### AlGa2N3 (Cm): locating the strain along [100] under uniaxial stress that yields a chosen volume per atom

The aim is to find the strain along [100] under uniaxial stress that brings the volume per atom of AlGa2N3 (Cm) to 11.654 Å³, within a tolerance of 0.010 Å³. The calculations are carried out with PBE in CP2K. The accessible settings are limited to -1.5, 0, +1.5 and +3 %, and the answer is therefore confined to these values.

A first calculation was made at 0 %. It gave 11.479 Å³. Given that stretching a crystal usually gives it more volume, a value that is too low indicates on which side the next setting should lie. Accordingly, +3 % was chosen and gave 11.659 Å³. The result agrees with the target of 11.654 Å³ within the tolerance, so no further runs are needed. The search took two runs. Exactly 11.654 Å³ would correspond to approximately +2.92 %, by interpolation between the runs.